The question here is which shear strain between [1-100] and [0001] sets the minimum direct gap of Ga3AsP2 (P3m1) to 1.13 eV, within 0.01 eV, and we answer it with optB88-vdW calculations in SIESTA. Before these calculations, the crystal structures are relaxed with PBEsol. Only the settings 0, +1.8, +3.6 and +5.4 % are open to calculation.

We start at 0 % and obtain 1.21 eV. A first result above the target at the outermost setting leaves only one direction open. The search therefore turns to +1.8 % and finds 1.19 eV.

We move further in the same direction, to +3.6 %, since the last step falls short. This yields 1.13 eV. The result meets the target within the tolerance, and the search stops after three runs.